Search for the pressure that gives CoMo2 (fluorite) a target Fermi velocity

At which pressure does CoMo2 (fluorite) have a Fermi velocity of 3.552 ×10⁵ m/s? A deviation of up to 0.005 ×10⁵ m/s is accepted. The search uses LDA calculations run in VASP. The set of accessible settings is limited to 0, 1.5, 3 and 6 GPa.

The first run is made at 0 GPa. It gives 3.446 ×10⁵ m/s. Run 1 used the outermost setting. The value was below the target. Settings past this end do not exist. The search therefore continues inward with 3 GPa. This run gives 3.498 ×10⁵ m/s. By a straight line through the last two points, the target lies near 6.1 GPa. 6 GPa is the nearest setting available. It yields 3.550 ×10⁵ m/s. This value is within the tolerance around the target of 3.552 ×10⁵ m/s. The search is complete after three runs.

All runs from this protocol are collected in the following table. They appear in the order of execution.

```
pressure (GPa)  mean Fermi velocity (×10⁵ m/s)
0                                        3.446
3                                        3.498
6                                        3.550
```